The question considered is which biaxial strain in the (001) plane brings the density of Mg2In2CdSiO8 (Cm) to 5.49 g/cm³, with a tolerance of 0.01 g/cm³. It is answered by PET-OMAD-S calculations in UPET 0.3.1. Calculations are available only at the following settings: -1.6, -0.8, 0, +0.8 and +1.6 %.

A first calculation at 0 % gives 5.42 g/cm³.

As stretching a crystal usually lowers its density, and the value obtained so far was too low, the search continued with -0.8 %. The result was 5.46 g/cm³.

On a straight line through the last two results, the target lies at approximately -1.40 %. At -1.6 %, the closest available setting, the value is 5.49 g/cm³.

This value lies within the tolerance of the target, and the search stops after three runs.